Search over biaxial strain in the (001) plane for a chosen density of YSc2GaN4 (P4/mmm)

The target is a density of 5.314 g/cm³ for YSc2GaN4 (P4/mmm), with a tolerance of 0.010 g/cm³. The setting varied is the biaxial strain in the (001) plane. Each run uses PBE in VASP. Calculations are available only at -1.5, -0.75, 0, +0.75 and +1.5 %.

At -0.75 %, the first run gives 5.261 g/cm³.

A result that is too low calls for a change of setting. The change is chosen because stretching a crystal usually lowers its density. -1.5 % is taken next. It yields 5.312 g/cm³. This meets the target. At -1.5 % the value is 5.312 g/cm³. The search took two runs.